Among 9 crystals of space group C2/m, we look for one with a density of 12.7 g/cm³ within 0.3 g/cm³. PBEsol calculations in SIESTA handle one candidate after the other. Below, we list the mean atomic mass that is already known for each candidate.

| candidate | mean atomic mass (u) |
|---|---|
| Fe2PdPt | 103.30 |
| Al5Ga2 | 39.19 |
| Cu2Pt | 107.39 |
| TaW3Si8 | 79.76 |
| Y2Sc2AlN5 | 36.47 |
| Al3InO6 | 29.18 |
| Co2Cu | 60.47 |
| LaTaSn2O6 | 65.33 |
| Ta2SO4 | 65.42 |

This trend holds for crystals of space group C2/m in earlier results: as the mean atomic mass gets higher, the density mostly gets higher. It guides which candidate comes next.

Co2Cu comes first and gives a density of 9.4 g/cm³.

Since the value is too low, we move to a higher mean atomic mass and calculate TaW3Si8 (79.76 u), which yields 9.7 g/cm³.

To raise the value, the next candidate is Fe2PdPt, with a higher mean atomic mass of 103.30 u. It gives 12.8 g/cm³.

This crystal meets the target, and the search ends.